# Strain along [010] under uniaxial stress and the density of TaW2 (Fmmm)

Task: find the strain along [010] under uniaxial stress at which TaW2 (Fmmm) has a density of 18.522 g/cm³ (tolerance 0.008 g/cm³). Method: EAM, in LAMMPS 22 Jul 2025. Only the settings -0.75, 0, +0.75 and +1.5 % are available for calculation.

At 0 %, the first run gives 18.464 g/cm³.

It is known that stretching a crystal usually lowers its density. With the value too low, the search moves to -0.75 %, which gives 18.518 g/cm³.

This is close enough to the target, and the search ends here after two runs.